Among 16 films that contain nitrogen, we want one whose electron affinity is 4.4 eV, within 0.1 eV. The electron affinity comes from PBE calculations in GPAW, one crystal at a time. The structures used here come from an earlier relaxation with PBEsol, which is another method.

We already know the band gap of every candidate from earlier calculations:

| candidate | crystal structure | film | band gap (eV) |
|---|---|---|---|
| AlGaInN3(001) | P2_1 | 9.8 Å | 1.7 |
| MgSiN2(010) | Pna2_1 | 16.2 Å | 3.1 |
| B3PN2(11-20) | P3m1 | 6.9 Å | 0.3 |
| B2PN(11-20) | P3m1 | 10.1 Å | 0.4 |
| Cd3Hg2Ge5N10(11-20) | – | 8 Å, Hg at the surface | 0.3 |
| CaMgC2N4(010) | C2/m | 5.2 Å | 2.7 |
| Ba3GaN3(0001) | – | 8 Å, Ga at the surface | 0.6 |
| Li4PC2N3(110) | Amm2 | 8.0 Å | 3.0 |
| ScAl2InN4(010) | – | 12 Å, Sc at the surface | 1.2 |
| Ca2IN(11-20) | R-3m | 7.5 Å | 1.4 |
| AlB3PN3(010) | Cm | 7.0 Å | 0.9 |
| YScIn2N4(010) | – | 9 Å, Y at the surface | 1.4 |
| ZrNF(110) | half-Heusler | 9.1 Å | 2.9 |
| Mg2BeSi3N6(110) | – | 10 Å, Be at the surface | 2.8 |
| AlGa2N3(10-10) | – | 8 Å, Al at the surface | 1.9 |
| Al4Ga3In2N9(010) | – | 14 Å, In at the surface | 0.3 |

Earlier results for films that contain nitrogen show a pattern. Those with a larger band gap mostly have a smaller electron affinity. This guides our choice.

The search begins with Ba3GaN3(0001), which gives 2.3 eV. The result is too low. Next comes a crystal with a smaller band gap. We take B3PN2(11-20) (0.3 eV) and get 4.4 eV. This is the crystal we were looking for.